The task was to identify, among 10 crystals of space group P-3m1, a crystal with a volume per atom of 26.44 Å³ ± 0.60 Å³. I calculated candidates one by one using PBE in VASP.

I list the candidates with their mean atomic mass, which was available before the search.

| candidate | mean atomic mass (u) |
|---|---|
| Si3Se2 | 48.4 |
| NbSnSe4 | 87.9 |
| Cu3F2 | 45.7 |
| ZrPd3Ge2 | 92.6 |
| HoMoN2 | 72.2 |
| Tl2Cu2GeTe | 122.7 |
| C3N2 | 12.8 |
| ZnSn2N2 | 66.2 |
| Al2SiF2 | 24.0 |
| Mg2HfC2 | 50.2 |

For crystals of space group P-3m1, earlier results show that a higher mean atomic mass mostly goes with a larger volume per atom, and I choose the next candidate on that basis.

Starting candidate: NbSnSe4, result 25.38 Å³. To bring the value up, I picked ZrPd3Ge2, with a higher mean atomic mass (92.6 u), and got 16.49 Å³. Contrary to the rule of thumb, ZrPd3Ge2 lies further from the target. The mean atomic mass is evidently not all that counts, and I went on with further candidates. To bring the value up, I picked Tl2Cu2GeTe, with a higher mean atomic mass (122.7 u), and got 26.28 Å³. This crystal is the one I was looking for.